At which strain along [0001] under uniaxial stress does the volume per atom of TaNbN (P3m1) come to 13.676 Å³, within 0.004 Å³? To answer this, PBE calculations are run in SIESTA at several settings. Runs are available only at the following settings: -1, -0.5, 0, +0.5 and +1 %.

The starting point is 0 %, and the result there is 13.697 Å³. The next setting follows from the fact that stretching a crystal usually gives it more volume. Since the value so far is too high, the run is made at −0.5 %, and the result is 13.676 Å³. This value matches 13.676 Å³ within the tolerance, which ends the search.